Searching crystals that contain rubidium for a target formation energy

The task is to find, among 10 crystals that contain rubidium, one with a formation energy of -3.344 eV/atom within 0.080 eV/atom. Candidates are calculated one after another using SevenNet-0 in SevenNet.

For every candidate, the mean atomic mass is already known and is given in the following table.

\begin{tabular}{lr}
\hline
candidate & mean atomic mass (u) \\
\hline
RbVCuN2 (P-4m2) & 45.6 \\
Rb2Al2Sb2O7 (P-3m1) & 44.6 \\
Rb2Al2Bi2O7 (P-3m1) & 58.1 \\
RbNaMgF4 (P4/mmm) & 29.8 \\
Rb2Sn2O3 (R-3m) & 65.2 \\
RbLi2BiI6 (Fm-3m) & 107.0 \\
Rb3AgO2 (R-3c) & 66.0 \\
RbKAl2F8 (Cmmm) & 27.5 \\
Cs3RbLi2In2Cl12 (R3m) & 57.7 \\
CsRbGeF6 (F-43m) & 45.0 \\
\hline
\end{tabular}

Previous work on crystals that contain rubidium shows that a higher mean atomic mass mostly comes with a higher formation energy, which gives us a sensible order in which to try the candidates.

We start with Rb3AgO2. Its formation energy is calculated to be -0.907 eV/atom. To bring the value down, we pick a crystal with a lower mean atomic mass: RbKAl2F8, at 27.5 u. This gives -3.333 eV/atom. That is within the tolerance, so the search ends here after two runs.